Which of 11 crystals that contain lanthanum has a density of states near the Fermi level of 0.76 states/eV per atom, within 0.02 states/eV per atom? To find out, the density of states near the Fermi level was calculated for one candidate after another with PBEsol in VASP 6.6.1.

The following table shows the volume per atom of each candidate, which was obtained in earlier calculations.

```
candidate  structure  volume per atom (Å³)
LaBC            I4mm                 17.95
LaAl2           Cmmm                 22.65
La3InC         Pm-3m                 27.57
LaNi            Cmcm                 21.66
La2NiSiO6     P4/mmm                 10.76
La2AlCoO6     P4/mmm                 10.73
LaTiAl2O6     P4/mmm                  9.99
LaIn5Ir       P4/mmm                 23.57
La2VMoN4       P-6m2                 12.08
La2PtGeO6        R-3                 12.58
Ca3La3Sn2       Pmmm                 30.61
```

Among crystals that contain lanthanum, previous results show that the density of states near the Fermi level is mostly higher where the volume per atom is larger, so the choice was guided by the volume per atom. The first candidate is LaIn5Ir, and its density of states near the Fermi level comes out as 0.33 states/eV per atom. The result falls short of the target, so Ca3La3Sn2 was chosen for its larger volume per atom (30.61 Å³). It gives 0.99 states/eV per atom. A linear estimate based on the last two results suggests a volume per atom of about 28.16 Å³. Of the remaining crystals, La3InC (27.57 Å³) lies nearest to this, and its result is 0.75 states/eV per atom. This is within the tolerance, so this crystal is the one that was being looked for.